## Searching silicon-doped crystals that contain sulfur for a chosen gap between filled and empty levels

Here the question is which of 8 silicon-doped crystals that contain sulfur reaches a gap between filled and empty levels of 1.429 eV, within 0.060 eV. The candidates are calculated with r2SCAN+rVV10 in the unnamed code, one at a time. Each candidate's change in volume per atom has been calculated before, and the values are summarised below.

| candidate | crystal structure | defect | change in volume (%) |
|---|---|---|---|
| ZnS | R3m | Si-doped, cell of 30 atoms | 0.550 |
| HfS3 | P2_1/m | Si-doped, cell of 32 atoms | 0.526 |
| Ga2In2Se3S | P3m1 | Si-doped, +1% biaxial strain in the (0001) plane, cell of 32 atoms | −0.382 |
| PdGeS3 | C2/m | Si-doped, cell of 30 atoms | −0.502 |
| InS | Pnnm | Si-doped, cell of 32 atoms | 4.744 |
| CdS | zinc blende | Si-doped, cell of 32 atoms | 0.243 |
| GaS | P6_3/mmc | Si-doped, cell of 32 atoms | −0.705 |
| ZnCu2GeS4 | I-42m | Si-doped, cell of 40 atoms | −0.662 |

The choice is guided by earlier results for silicon-doped crystals that contain sulfur. In these, a larger change in volume per atom mostly comes with a larger gap between filled and empty levels.

The search starts with Si-doped HfS3, which gives 0.379 eV.

That is too low, so the next candidate should have a larger change in volume per atom: Si-doped InS, at 4.744 %. It gives 1.426 eV.

With this result the search ends: this crystal is the one that was looked for.